Locating a target ionisation energy within films that contain sulfur

The search concerns which of 10 films that contain sulfur has an ionisation energy of 5.132 eV to within 0.060 eV. Candidates are evaluated one by one using PBE in SIESTA 5.4.2.

Earlier calculations provide the band gap of every candidate, and these values are collected below.

```
candidate,crystal structure,film,band gap (eV)
MgZnHgS3(11-20),P3m1,7.9 Å,2.03
NaS(10-10),P-62m,4.4 Å,1.15
K2S3(100),Cmc2_1,11.0 Å,1.38
Bi2SO2(101),I4/mmm,3.7 Å,1.67
Pb2SeS(11-20),R-3m,8.6 Å,1.26
Cd6TeSe2S3(10-10),P31m,13.0 Å,1.43
Mg4CdS5(11-20),R3m,4.1 Å,3.36
Ag2S(010),Cmcm,7.4 Å,1.96
Cd4HgS5(100),I-4m2,6.3 Å,1.69
CdPb3S4(11-20),R-3m,10.4 Å,0.73
```

Among films that contain sulfur, a higher ionisation energy has mostly been found together with a larger band gap in earlier work. The selection is guided accordingly. A value of 6.373 eV is obtained for Mg4CdS5(11-20), the first candidate. As the result is too high, MgZnHgS3(11-20) is calculated next, its band gap of 2.03 eV being smaller. It yields 5.951 eV. The result lies above the target, and the next candidate is therefore K2S3(100), whose band gap is smaller at 1.38 eV. A value of 4.332 eV is obtained. Taking a straight line through the preceding two results, a band gap near 1.70 eV is predicted. Among the remaining crystals, Cd4HgS5(100) (1.69 eV) is nearest and yields 5.649 eV. A straight line through the last two results places the target at a band gap of about 1.57 eV. Of the remaining candidates, Bi2SO2(101) (1.67 eV) lies closest and gives 5.113 eV. With this value, the target of 5.132 eV is reached, and this crystal was taken as the answer after five runs.